We sought the thickness of a film with (001) faces at which the density of states near the Fermi level of WMo (P2_1/m) reached 1.054 states/eV per atom to within 0.020 states/eV per atom, using PBE calculations in GPAW 26.7.0. Runs were possible only at 5.2, 10.4, 15.6 and 20.7 Å.

We started at 10.4 Å, which gave 0.747 states/eV per atom.
As the value was too low and the direction unclear, we made a second run at 20.7 Å. The result was 0.628 states/eV per atom.
Reversing direction, we ran at 5.2 Å, with a result of 1.064 states/eV per atom.
This met the target of 1.054 states/eV per atom within the tolerance after three runs in total.

The runs described above are summarised below in chronological order.

```
thickness (Å)  DOS within 0.2 eV of the Fermi level (states/eV per atom)
10.4                                                               0.747
20.7                                                               0.628
5.2                                                                1.064
```